# Adjusting the volume per atom of MoS2 (R3m) by varying the pressure

Here the aim is to adjust the pressure until the volume per atom of MoS2 (R3m) comes within 0.1 Å³ of 17.1 Å³. Each run is a calculation with PBE+D3(BJ) in VASP 6.6.1. In the present case, a calculation can be run at 0, 2, 4 and 6 GPa only.

We begin at 2 GPa and obtain 16.6 Å³. The value so far is too low. We know that pressure lowers the volume per atom, so the next setting to try is 0 GPa. It gives 17.2 Å³.

Since this value is close enough to the target of 17.1 Å³, the search is complete. It took two runs. An interpolation between the runs suggests that the value of exactly 17.1 Å³ corresponds to roughly 0.33 GPa.